Among 11 crystals that contain scandium, one with an effective hole mass of 0.61 mₑ, within 0.05 mₑ, is sought. Candidates are calculated one at a time with RPBE in VASP. The structures were relaxed beforehand with PBEsol.

For each candidate, the band gap is known from earlier calculations:

| candidate | band gap (eV) |
|---|---|
| Sc2Ge2Te5 (P-3m1) | 0.57 |
| YSc2Ga2N5 (R-3m) | 1.00 |
| Sc5GaN6 (C2/m) | 0.36 |
| ScTaO4 (I4_1md) | 3.31 |
| Sc3In2N5 (Immm) | 1.07 |
| Y6ScGaN8 (C2/m) | 0.38 |
| YSc2Al2N5 (R-3m) | 0.46 |
| YSc2In2N5 (R-3m) | 1.38 |
| Y2ScAlIn4N8 (P3m1) | 0.95 |
| LaScHf2O7 (C2) | 4.44 |
| Sc5InN6 (C2/m) | 0.67 |

In earlier results for crystals that contain scandium, band gap and effective hole mass mostly rise together, a larger band gap coming with a larger effective hole mass. The next candidate is chosen accordingly.

First comes ScTaO4, which gives 2.30 mₑ. This is above the target. A candidate with a smaller band gap should help, and Sc5GaN6 has one, at 0.36 eV. Its result is 0.43 mₑ. A linear estimate from the last two results points to a band gap of about 0.64 eV. The nearest remaining candidate is Sc5InN6, at 0.67 eV, which gives 0.52 mₑ. Linear estimate from the last two results: a band gap of about 0.98 eV. Next is YSc2Ga2N5, nearest at 1.00 eV, giving 0.64 mₑ. The search ends with YSc2Ga2N5, at 0.64 mₑ, after four runs.